The goal is a work function of 5.303 eV, with a tolerance of 0.040 eV, among 13 sheets that contain tantalum. We work through them one by one with rev-vdW-DF2 calculations in VASP 6.6.1. Earlier calculations give us the mean nearest-neighbour distance for each candidate. They are collected here:

```
candidate                         form  mean nearest-neighbour distance (Å)
TaTe2                         2 layers                                 2.75
TaCrTe4                       2 layers                                 2.71
TaMoTe4                   single layer                                 2.75
Ta2PdS6                   single layer                                 2.41
TaSnSeS3                      2 layers                                 2.49
TaWMo2S8                      2 layers                                 2.41
Ta2PdSe6                      2 layers                                 2.54
TaSnSe4                       2 layers                                 2.61
TaWS4                         2 layers                                 2.43
HfTaTe2S2                     2 layers                                 2.60
TaNbPdS6                  single layer                                 2.41
TaSe2                     single layer                                 2.60
TaS2       parallel, S over a deeper S                                 2.47
```

Earlier results for sheets that contain tantalum show that those with a larger mean nearest-neighbour distance mostly have a smaller work function. That gives us a way to choose the next candidate.

1. Let's begin with TaSnSeS3. Its work function is 5.589 eV.
2. The result is above the target, so we pick a crystal with a larger mean nearest-neighbour distance, namely HfTaTe2S2 at 2.60 Å, and get 4.793 eV.
3. The linear estimate says a mean nearest-neighbour distance of about 2.53 Å. The best match left is Ta2PdSe6, with 2.54 Å, and it comes out at 5.286 eV.

So this crystal is the match, and the search ends after three runs.